# Screening crystals that contain phosphorus for a wanted formation energy

This search covers 12 crystals that contain phosphorus and looks for a formation energy of -0.1435 eV/atom within 0.0300 eV/atom, using WC as implemented in SIESTA for one candidate after another. The table below lists the mean atomic mass of each candidate, which is already known.

| candidate | structure | mean atomic mass (u) |
|---|---|---|
| Al6SbAs4P | Cm | 51 |
| Ca3Ag3SbAsP | P-6 | 75 |
| Ta2NbP3 | Ima2 | 91 |
| Ag6AsPO6 | R3 | 61 |
| In2PN | P-4m2 | 69 |
| In3SbAsP | Imm2 | 95 |
| Ga2In2SbAsP2 | Cm | 78 |
| Nb4P2O | P-6m2 | 64 |
| Ca2LaGeP | P4mm | 65 |
| AlSb6As3P4 | R3m | 79 |
| Ga2In2AsP3 | Pmm2 | 67 |
| Al4GaAsP4 | R3m | 38 |

A useful guide for crystals that contain phosphorus: in earlier results, a higher mean atomic mass mostly came with a higher formation energy. We choose candidates with this in mind.

1. For Ga2In2AsP3, the first candidate, the formation energy is -0.2635 eV/atom.
2. Since we fell short, we look for a higher mean atomic mass. Ca3Ag3SbAsP, at 75 u, gives -0.8035 eV/atom.
3. With Ca3Ag3SbAsP we went further from the target instead of closer. The mean atomic mass clearly does not decide everything, but we continue. Since we fell short, we look for a higher mean atomic mass. In3SbAsP, at 95 u, gives -0.1334 eV/atom.

The result lies within the tolerance, so this crystal is the one we wanted.